The search covers 15 crystals of space group P3m1 and seeks a density of 4.77 g/cm³, within 0.20 g/cm³. Each step is one PET-OMat-S calculation in UPET 0.3.1. Already known for every candidate is its mean atomic mass:

| candidate | mean atomic mass (u) |
|---|---|
| Ga8Sb7P | 90 |
| Al3NiPd | 49 |
| Cd8Te3Se4S | 102 |
| Ga2InBAs4 | 71 |
| In3Sb2N | 100 |
| Ni2RhRu | 80 |
| NaCu4SeS3 | 50 |
| WSnC2 | 82 |
| Al3BN4 | 18 |
| Al3Ga5N8 | 34 |
| Al2GaInN4 | 37 |
| Ti2TaNbCo8 | 70 |
| YAl4BN6 | 24 |
| Ga2InSb2N | 85 |
| Al2BN3 | 18 |

Guide: among crystals of space group P3m1, earlier results link a higher mean atomic mass with a higher density in most cases.

For Cd8Te3Se4S, the first candidate, the density is 5.33 g/cm³. To lower the result, the next crystal has a lower mean atomic mass: In3Sb2N, 100 u, giving 5.73 g/cm³. In3Sb2N does not follow the guide, as its result moved away from the target. So more than mean atomic mass matters, and the search continues. Since the value is too high, the next candidate has a lower mean atomic mass: Ga2InSb2N, with 85 u. Result: 5.56 g/cm³. The value exceeds the target, so the choice moves to a lower mean atomic mass. Ga2InBAs4 (71 u) gives 5.18 g/cm³. By a straight line through the last two points, the target lies near a mean atomic mass of 56 u. NaCu4SeS3, with 50 u, comes closest and gives 4.71 g/cm³. The search is over: this is the crystal sought. Total: five runs.